I searched 10 crystals of space group R3m for a mean nearest-neighbour distance of 2.850 Å, with a tolerance of 0.030 Å, calculating one candidate at a time with r2SCAN in VASP.

The mean atomic mass is already known for every candidate, as listed below.

| candidate | mean atomic mass (u) |
|---|---|
| YSc2Ga2N5 | 39 |
| In5SbP2N2 | 79 |
| InB4N5 | 23 |
| MgCuO2 | 30 |
| NbGaCS | 52 |
| Ge3PbTe4 | 117 |
| ZrHf2N2 | 95 |
| GaIn6As6P | 89 |
| NbAg3TeS3 | 80 |
| HfTa2Nb2C5 | 79 |

For crystals of space group R3m, earlier results show that those with a higher mean atomic mass mostly have a larger mean nearest-neighbour distance, so I used that to guide the choice.

The first run, on MgCuO2, gives 1.937 Å.

That is too low. The next candidate has a higher mean atomic mass. It is Ge3PbTe4, at 117 u, and it gives 2.850 Å.

This crystal is the one I was searching for.